Which of the crystals of four elements reaches a target effective electron mass

Which of 14 crystals of four elements has an effective electron mass of 0.70 mₑ, within 0.02 mₑ? We calculate the effective electron mass candidate by candidate with PBEsol in VASP.

The following table gives the minimum direct gap of the candidates, as obtained in earlier calculations.

| candidate | structure | minimum direct gap (eV) |
|---|---|---|
| MgZn4CdO6 | P3m1 | 0.30 |
| AlInB2N4 | P3m1 | 0.88 |
| LuScTa2O8 | I-4m2 | 3.96 |
| KLi3H8N4 | I-4 | 2.35 |
| Al3GaAsP3 | R3m | 1.67 |
| ScGaIn2O6 | P-6m2 | 1.97 |
| Ga5AsP3N | Imm2 | 0.46 |
| RbLi2CuO2 | I4mm | 3.04 |
| BaSr2Ti3O9 | Cmmm | 1.99 |
| Al4GaSbAs4 | R3m | 0.64 |
| Zn2Cd3Se2S3 | R3m | 1.04 |
| Cs2BaSnI6 | P4/m | 1.56 |
| MgZnCd2Se4 | Amm2 | 0.97 |
| Zn2Al3InSe8 | C2 | 1.71 |

For crystals of four elements, earlier results link a larger minimum direct gap with a larger effective electron mass in most cases. The next choice relies on this.

The search opens with MgZnCd2Se4. Its effective electron mass is 0.09 mₑ. To raise the result, we pick RbLi2CuO2, whose minimum direct gap is larger at 3.04 eV. The calculation gives 0.71 mₑ. With its value inside the tolerance around the target of 0.70 mₑ, this crystal completes the search after two runs.